Here is a search problem. For Na3V6N11 (P4bm), at which biaxial strain in the (100) plane does the volume per atom come to 14.01 Å³ within 0.04 Å³? The runs use r2SCAN in the unnamed plane-wave code. For this exercise, a calculation can be done at 0, +1.2, +2.4 and +3.6 %, but not in between or beyond these values.

The first run, at 0 %, gives 13.89 Å³. With the result too low, we use a piece of physics: stretching a crystal usually gives it more volume. That puts the next setting at +1.2 %, and the calculation gives 14.08 Å³. Neither 0 % nor +1.2 % gives a result within the tolerance, although the target of 14.01 Å³ lies between them and they are neighbouring settings. The nearer one is +1.2 %, at 14.08 Å³. If we join the two results with a straight line, the target is reached at about +0.8 %.